**Looking for the right band gap among crystals that contain aluminium**

There are 14 crystals that contain aluminium to choose from, and the target is a band gap of 1.25 eV, within 0.10 eV. Each candidate gets its own WC calculation in PySCF. The structures themselves come from an earlier relaxation with PBEsol. The mean atomic mass of every candidate is already known and is listed below.

| candidate | mean atomic mass (u) |
|---|---|
| AlInB2N4 (P3m1) | 27.43 |
| Ba3Hf3Al2 (P-4m2) | 125.18 |
| Al3InSb4 (P-43m) | 85.35 |
| AlBN2 (P-4m2) | 16.45 |
| Eu2ZnAl3 (R-3m) | 75.04 |
| Al2PtMo (P4/mmm) | 86.25 |
| Eu2Al3In (R-3m) | 83.28 |
| AlGaCu2O4 (P-3m1) | 35.97 |
| AlIn3N4 (P-43m) | 53.43 |
| GaAl3N4 (P-43m) | 25.84 |
| GaAlN2 (P3m1) | 31.18 |
| InAlSb2 (P-4m2) | 96.33 |
| Ga3AlN4 (P-43m) | 36.52 |
| AlInAsP (P3m1) | 61.92 |

Guided by earlier results for crystals that contain aluminium, the search relies on the finding that those with a higher mean atomic mass mostly show a smaller band gap. The first candidate is GaAlN2, and its band gap comes out as 2.83 eV. Above the target, then. Next in line is Eu2ZnAl3, chosen for its higher mean atomic mass of 75.04 u, and it gives 0.00 eV. Joining the last two results with a straight line points to a mean atomic mass of roughly 55.67 u. That makes AlIn3N4, with 53.43 u, the next choice. It returns 0.49 eV. To bring the value up, a crystal with a lower mean atomic mass is chosen: AlGaCu2O4, at 35.97 u. It gives 1.22 eV. That matches the target of 1.25 eV, so this crystal is the one sought.